The question addressed by these GLLB-SC calculations in GPAW is at which pressure the minimum direct gap of Y2TaNbO8 (C222) equals 4.48 eV, within a tolerance of 0.01 eV. All crystals were first relaxed with PBE, and the calculations were then performed on the relaxed structures. Only the settings 0, 1.5, 3 and 6 GPa were available for the runs.

A first calculation at 6 GPa returns 4.56 eV.

The opening run sat at one end of the available settings, and the value it produced was too high. The remaining candidates all lie on one side, so 1.5 GPa comes next. Its result is 4.48 eV. This meets the target of 4.48 eV within the tolerance, so the search stops after two runs.